### Tuning the longitudinal speed of sound of SiSn (P-6m2) through the biaxial strain in the (0001) plane

The aim is to find the biaxial strain in the (0001) plane at which the longitudinal speed of sound of SiSn (P-6m2) reaches 4.836 km/s, within 0.010 km/s. Calculations with PBEsol in Quantum ESPRESSO 7.5 are used to answer this. At settings other than 0, +0.75, +1.5 and +2.25 %, no runs could be done.

Starting at 0 % gives a value of 4.949 km/s.

With the first run at the limit of the range and its value too high, only the settings on the far side were left to try. +0.75 % came next and gave 4.841 km/s. The result lies close enough to 4.836 km/s to count as a match, and the search stopped here.